Screening of films with (11-20) faces for a given electron affinity

Which of 12 films with (11-20) faces reaches an electron affinity of 4.302 eV, within 0.060 eV? We answer by computing candidates in turn with LDA in GPAW. Previous calculations provide the band gap for all candidates. The table below collects them.

```
candidate        crystal structure             film  band gap (eV)
K2ICl(11-20)                  R-3m           11.4 Å            3.6
GaP(11-20)                wurtzite            9.6 Å            1.5
SiGe3(11-20)                   R3m  5.9 Å, H-capped            1.3
Si3Ge(11-20)                  P3m1  3.8 Å, H-capped            2.8
Ga2GeTe(11-20)                 R3m            8.3 Å            0.5
Zn2CdTe3(11-20)               P3m1            8.7 Å            1.6
MgGeO3(11-20)                  R-3            7.4 Å            2.7
GeSn(11-20)                   R-3m  8.5 Å, H-capped            0.5
Hg2TeSe(11-20)                P3m1            6.6 Å            1.0
Al2PN(11-20)                  P3m1            3.4 Å            2.6
ZnHgTeSe(11-20)                R3m            6.4 Å            1.2
CsICl2(11-20)                 R-3m           15.0 Å            1.9
```

Previous results on films with (11-20) faces indicate that the electron affinity is mostly smaller where the band gap is larger. The search relies on this trend.

We compute Zn2CdTe3(11-20) first and obtain 3.763 eV. The result undershoots. A smaller band gap should help, so we take Hg2TeSe(11-20) (1.0 eV). It returns 4.472 eV. A linear estimate from the last two results suggests a band gap near 1.1 eV. The closest remaining candidate is ZnHgTeSe(11-20), with 1.2 eV. Its result is 4.264 eV. It matches 4.302 eV within the tolerance. The search ends after three runs.